At which biaxial strain in the (0001) plane does AlB5N6 (P-62m) reach a band gap of 3.186 eV, within 0.020 eV? We determine this by PBE+D3(BJ) calculations with GPAW. The runs can only be carried out at the following settings: 0, +1.5, +3 and +4.5 %.

At +4.5 %, the first calculation gives 2.936 eV. The first run used a setting at one end of the available range, and its result came out too low. Only settings on one side are left to try, so the next run uses +3 %. It gives 3.059 eV.

Drawing a straight line through the last two results, we expect the target near +1.5 %. The closest setting we can use is +1.5 %. It gives 3.183 eV. Since this value is within the tolerance, we stop here, after three runs.

The table below lists every run described above, in the order in which it was made.

```
strain (%)  band gap (eV)
4.5                 2.936
3                   3.059
1.5                 3.183
```